### On the biaxial strain in the (001) plane required for a prescribed mean nearest-neighbour distance of Hf2CdAg (P4mm)

The aim is to identify the biaxial strain in the (001) plane for which Hf2CdAg (P4mm) exhibits a mean nearest-neighbour distance of 2.9968 Å within 0.0006 Å. The calculations employ PW91 as implemented in VASP. The set of settings at which runs were possible comprises -1.5, 0, +1.5 and +3 % and no others.

The search starts at 0 % and returns 2.9909 Å.
Because the value is too low and one run alone does not reveal which way to proceed, a second calculation at +1.5 % is carried out. It returns 2.9867 Å.
A linear estimate from the last two runs gives about -2.1 %. The nearest setting that can be used is -1.5 %, yielding 2.9969 Å.
The value thus meets the target of 2.9968 Å within the stated tolerance, and the search ends here after three runs.

The following table summarises all runs in the order in which they were performed.

```
strain (%)  mean nearest-neighbour distance (Å)
0                                        2.9909
1.5                                      2.9867
-1.5                                     2.9969
```